## A search over share of In replaced by Al for a chosen mean nearest-neighbour distance of In2AsP (Pm)

Calculations with PET-OMAD-S in UPET were used to determine at which share of In replaced by Al the mean nearest-neighbour distance of In2AsP (Pm) came to 2.395 Å, within 0.005 Å. Runs were possible at 0, 16.7, 50, 83.3 and 100 % and at no intermediate or further settings.

The search began at 0 %, which gave 2.574 Å. Since the first run was at the limit of the range and gave too high a value, every remaining candidate lay on one side of it. The following run used 16.7 % and returned 2.517 Å. A linear estimate from the last two runs put the target at about 52 %, so the next run was made at the nearest available setting, 50 %. It gave 2.450 Å. A straight line through the last two runs reached the target at about 77 %. The nearest available setting was 83.3 %, which gave 2.409 Å. Drawing a straight line through the last two results placed the target near 95 %. The closest setting available was 100 %, and it gave 2.396 Å. The search was therefore finished, having reached 2.395 Å within the tolerance.